**Which of the crystals of space group Pmmn has the wanted net spin moment per atom**

The goal is a net spin moment per atom of 0.861 μB, with a tolerance of 0.040 μB, among 11 crystals of space group Pmmn. We work through them one by one with PBE calculations in VASP. Each candidate's mean nearest-neighbour distance is already known from earlier calculations, and the table shows them.

| candidate | mean nearest-neighbour distance (Å) |
|---|---|
| MnFeCoNi | 2.439 |
| AlCo | 2.459 |
| FePd3 | 2.726 |
| LiMnO2 | 1.950 |
| FeNi3 | 2.488 |
| CoSi | 2.345 |
| SrCo2AsP | 2.425 |
| VPd4Si | 2.521 |
| Ni3Pd | 2.508 |
| NiPd | 2.549 |
| CoAg | 2.649 |

We can lean on what is known for crystals of space group Pmmn. There, those with a larger mean nearest-neighbour distance have mostly shown a larger net spin moment per atom, and this guides the choice.

The first candidate is CoSi, which gives 0.219 μB. The result is below the target, so we pick a crystal with a larger mean nearest-neighbour distance, namely NiPd at 2.549 Å, and get 0.526 μB. Since that's too low, we look for a larger mean nearest-neighbour distance. For CoAg the mean nearest-neighbour distance is 2.649 Å, and the result is 0.864 μB. This is close enough to the target of 0.861 μB, so the search can stop with this crystal.